This memo describes a search for the biaxial strain in the (001) plane at which NiO (rock salt) has a density of 6.67 g/cm³, with a tolerance of 0.01 g/cm³. The calculations use rigid-ion Morse in LAMMPS. Calculations are available only at the following settings: -0.8, 0, +0.8 and +1.6 %.

The first run, at 0 %, gives 6.75 g/cm³. At this stage the result is too high. It is known that stretching a crystal usually lowers its density. The search therefore moves to +1.6 %, where the value is 6.60 g/cm³.

A straight line through the last two runs reaches the target at about +0.85 %. The nearest available setting is +0.8 %, which gives 6.67 g/cm³. This meets the tolerance, and the search is complete after three runs.